For BaCu2O2 (I4_1/amd), the band gap should reach 2.3 eV, give or take 0.1 eV. The setting varied is the biaxial strain in the (110) plane, and each run uses HSEsol in VASP. The structures used here come from an earlier relaxation with HSE06. Runs are available only at the following settings: -3, -1.5, 0, +1.5 and +3 %.

The first calculation is done at 0 % and comes out at 2.6 eV. The value is above the target, and a single run cannot tell the direction. A second run at +3 % gives 2.8 eV.

A linear estimate based on the last two runs suggests -4.5 %. Since -3 % is the nearest setting available, that is where the next run goes. It gives 2.3 eV. That is within the tolerance, so the search ends here.

The following table gathers every run described so far, listed in the order they were done.

| strain (%) | band gap (eV) |
|---|---|
| 0 | 2.6 |
| 3 | 2.8 |
| -3 | 2.3 |